# Finding the share of S replaced by Se at which MgS (rock salt) reaches a chosen lattice parameter a

This part asks at which share of S replaced by Se the lattice parameter a of MgS (rock salt) comes to 5.26 Å, with a tolerance of 0.03 Å. To answer this, calculations were run with PBEsol in VASP. Calculations can only be carried out at the following settings: 0, 50, 75 and 100 %.

The value at 50 %, the first setting tried, is 5.32 Å.

This is higher than the target. To see which direction helps, a second run is made at 75 %, with a result of 5.38 Å.

This moved away from the target, so the next run goes in the other direction, to 0 %. This gives 5.18 Å.

The search ends without a match. The results for 0 % and 50 % bracket the target of 5.26 Å, but both are outside the tolerance, and there is no setting between them. The nearest result is 5.32 Å, from 50 %. Drawing a straight line between the two results gives an estimate of about 29 % for the target.